Finding the biaxial strain in the (0001) plane that gives CdAs2O6 (P-31m) the wanted band gap

Goal: the biaxial strain in the (0001) plane that brings the band gap of CdAs2O6 (P-31m) to 1.40 eV, within 0.03 eV. Each run is a calculation with PW91 in PySCF. All structures had first been relaxed using PBEsol. Runs are possible only at the following settings: 0, +1, +2 and +3 %.

First run: at 0 %, the value is 2.05 eV. The value from the first run, taken at an end of the range, was too high. The settings left to try all lie on the same side of it. Of these, +2 % is next, with a result of 1.65 eV. Linearly, the last two runs point to about +3.2 %. The run at +3 %, as close as the settings allow, gives 1.41 eV. This lies within the tolerance of the target, so the search ends here.